**Finding the strain along [001] under uniaxial stress that gives Cu3As (I-43d) the wanted volume per atom**

The question is at which strain along [001] under uniaxial stress the volume per atom of Cu3As (I-43d) reaches 13.430 Å³, within 0.006 Å³. I answered it with PET-OMAD-S calculations in UPET 0.3.1. Only -2.25, -1.5, -0.75 and 0 % are available as settings for the runs, so intermediate values can't be checked directly.

The first setting tried is -0.75 %, which gives 13.419 Å³.

The current value is too low, and stretching a crystal usually gives it more volume. That makes 0 % the sensible next step. It gave 13.448 Å³.

The target of 13.430 Å³ falls between the results for -0.75 % and 0 %, two neighbouring settings, yet neither one is close enough. -0.75 % comes nearest at 13.419 Å³. Interpolating linearly between them puts the target at roughly -0.47 %.